Finding a crystal with a given longitudinal speed of sound among crystals of four elements

Calculations with PET-OMAD-S, run in UPET 0.3.1, are used here to find which of 13 crystals of four elements has a longitudinal speed of sound of 5.084 km/s, within a tolerance of 0.100 km/s, testing one candidate at a time. The table below gives the volume per atom for each candidate, taken from earlier calculations.

| candidate | structure | volume per atom (Å³) |
|---|---|---|
| Zr3HfNi4Sn4 | P-43m | 18.563 |
| ZrTi2W3N6 | P3m1 | 10.114 |
| MgZnBeTe3 | P3m1 | 27.642 |
| Si3Ge2SnC2 | Cmm2 | 16.252 |
| Ti2WSi3Ge3 | C2 | 14.375 |
| SrCu2SiS4 | I-42m | 19.156 |
| Ti2TaVMo2 | Imm2 | 15.961 |
| YSc2GaN4 | R3m | 11.462 |
| Y2Sc2AlN5 | R3m | 11.800 |
| NbWSi2Ge2 | Amm2 | 14.622 |
| AlAgPtRu | F-43m | 14.555 |
| InTlTeS4 | I-4 | 26.023 |
| GaIn2As2P | P3m1 | 25.451 |

Previous results for crystals of four elements point to a pattern. Those with a larger volume per atom tend to have a lower longitudinal speed of sound, and this pattern steers the search.

1. We start with YSc2GaN4. Its longitudinal speed of sound is 7.504 km/s.
2. The last result lies above the target, which calls for a larger volume per atom. The candidate SrCu2SiS4, at 19.156 Å³, yields 4.747 km/s.
3. A linear estimate from the two latest results suggests a volume per atom of roughly 18.216 Å³. Among those not yet tried, Zr3HfNi4Sn4 is nearest, with 18.563 Å³. Its result is 5.034 km/s.

The search stops at Zr3HfNi4Sn4, whose result of 5.034 km/s meets the target, after three runs.